**Matching a wanted elastic constant C12 across crystals that contain lead**

The search covers 13 crystals that contain lead and looks for an elastic constant C12 of 18 GPa, allowing 4 GPa. Candidates are calculated singly with r2SCAN, using the unnamed plane-wave code. As a starting point, the workflow draws on earlier calculations of the mean nearest-neighbour distance, listed here for every candidate.

```
candidate          structure  mean nearest-neighbour distance (Å)
Ca3La3Pb2               R-3m                                3.503
GePb2C                 P-4m2                                2.469
Ca3La3CdPb              R-3m                                3.543
SnPbO3      cubic perovskite                                2.207
CaSn2PbO6             P4/mmm                                2.182
LaScPb                I4/mmm                                3.212
SnPb2Se3               P-3m1                                3.053
HfPbO3      cubic perovskite                                2.237
TaPbS2              P6_3/mmc                                2.593
CdPbAs2                I-42d                                2.675
GaPb2SbO6             P4/mmm                                2.105
LiRePb2O6              Fm-3m                                2.081
FeCo2Pb              Heusler                                2.631
```

Among crystals that contain lead, earlier results show that those with a larger mean nearest-neighbour distance mostly have a lower elastic constant C12. This guides the choice of the next candidate. The first candidate is SnPbO3, whose elastic constant C12 comes out as 104 GPa. This is too high, so the next candidate should have a larger mean nearest-neighbour distance. The choice is Ca3La3CdPb, whose mean nearest-neighbour distance is 3.543 Å, and it gives 18 GPa. Since the result lies within the tolerance around the target of 18 GPa, this crystal is the one sought, and the search is complete.